The aim is to find which of 11 crystals that contain caesium has a bulk modulus of 37.9 GPa, within 1.0 GPa. The bulk modulus is calculated for one candidate at a time, with AM05 in SIESTA. Earlier calculations give the formation energy of every candidate. These values are collected in the table below.

| candidate | formation energy (eV/atom) |
|---|---|
| CsRbCd2Br6 (Fm-3m) | −1.3540 |
| CsK3Au4 (Im-3m) | −0.1222 |
| CsPbIF2 (P4/mmm) | −1.9977 |
| CsK2P (Heusler) | −0.2666 |
| CsMg4As2P (P4/mmm) | −0.6615 |
| Cs4I3Br (Im-3m) | −1.9072 |
| Cs3KAu4 (Im-3m) | −0.1854 |
| CsLiMoO4 (F-43m) | −2.2851 |
| CsLiCrO4 (F-43m) | −2.2152 |
| Cs4IBr3 (Im-3m) | −1.9977 |
| CsLiWO4 (F-43m) | −2.3487 |

For crystals that contain caesium, earlier results link formation energy and bulk modulus. Those with a higher formation energy mostly have a lower bulk modulus. This relation guides the choice.

CsRbCd2Br6 is calculated first. The result is 24.9 GPa. Since the result is too low, CsLiWO4 is chosen next for its lower formation energy of −2.3487 eV/atom. It yields 37.8 GPa. This value is within the tolerance. The search thus ends after two runs with this crystal.